**Selecting from crystals that contain yttrium by bulk modulus**

Among 8 crystals that contain yttrium, one with a bulk modulus within 4 GPa of 161 GPa is sought. Calculations with MACE-MPA-0 in MACE are run for one candidate at a time.

Listed below is the volume per atom of the candidates, as found in earlier calculations.

\begin{tabular}{lr}
\hline
candidate & volume per atom (Å³) \\
\hline
YPdSn (half-Heusler) & 25.0 \\
YSc4InN6 (Pm) & 12.3 \\
LaYSc2O6 (P-3m1) & 14.5 \\
La5YO9 (R3) & 16.1 \\
YSn3 (Cu3Au type) & 26.3 \\
Y3Sc2InN6 (C2/m) & 13.4 \\
Y2NbBiO7 (Imma) & 14.3 \\
YScSb (P4/nmm) & 25.9 \\
\hline
\end{tabular}

For crystals that contain yttrium, earlier results suggest that the bulk modulus is mostly lower where the volume per atom is larger. Candidates are chosen with this in mind.

1. First in line is LaYSc2O6, with a bulk modulus of 142 GPa.
2. Since the value is below the target, a candidate with a smaller volume per atom is chosen: Y3Sc2InN6, at 13.4 Å³. Its result is 169 GPa.
3. A straight line through the last two results puts the target at a volume per atom of about 13.7 Å³. Of the remaining candidates, Y2NbBiO7 comes nearest (14.3 Å³), and it gives 149 GPa.

No crystal was found. The search rule, together with the values computed so far, places the wanted volume per atom between 13.4 Å³ and 14.3 Å³. None of the candidates not yet computed lies in this window. For reference, the nearest result was that of Y3Sc2InN6: 169 GPa.